We want the volume per atom of SiC (zinc blende) at 13.0 Å³, within 0.3 Å³, and need the share of Si replaced by Sn that gets us there. Method: PBE, program: GPAW. The available settings are limited to 0, 25, 50, 75 and 100 %, and the answer must be sought among these.

We started at 100 % and got 16.4 Å³.

Since the first run already used an extreme setting and its value was too high, the search can only move one way. 50 % is next and gives 13.2 Å³.

Close enough to 13.0 Å³, so we're done.